For Ga3AsN2 (R3), the pressure is sought at which the lattice parameter c comes to 16.870 Å, with a tolerance of 0.010 Å. Each run is an r2SCAN calculation in VASP. Calculations are available only at 0, 1.5, 3 and 4.5 GPa.

The first run, at 0 GPa, gives 17.031 Å.

It is known that pressure usually shortens the lattice parameters. Given a result that is too high, the search continued with 3 GPa, which gave 16.897 Å.

This moved toward the target without reaching it. Continuing in the same direction to 4.5 GPa gives 16.839 Å.

Between 3 GPa and 4.5 GPa no further setting is available, and neither of their results lies within the tolerance of the target value. The target, 16.870 Å, would be reached at about 3.7 GPa on a straight line between them. The closest result is that of 3 GPa, 16.897 Å.

The table below lists all runs described above in the order in which they were carried out.

```
pressure (GPa)   c (Å)
0               17.031
3               16.897
4.5             16.839
```